For SrNbO3 (cubic perovskite), we look for the biaxial strain in the (110) plane that brings the density to 6.000 g/cm³, to within 0.007 g/cm³, using PBEsol calculations in VASP 6.6.1. For this, the options are -2.25, -1.5, -0.75 and 0 %, with nothing outside that list.

At 0 %, the first result is 5.850 g/cm³. So far the result is too low, and stretching a crystal usually lowers its density. That points to -0.75 %, and the run there gives 5.898 g/cm³. The last two runs, joined by a straight line, suggest about -2.34 %. At -2.25 %, the nearest setting on offer, the result is 5.997 g/cm³. This result is within tolerance, and the search is done.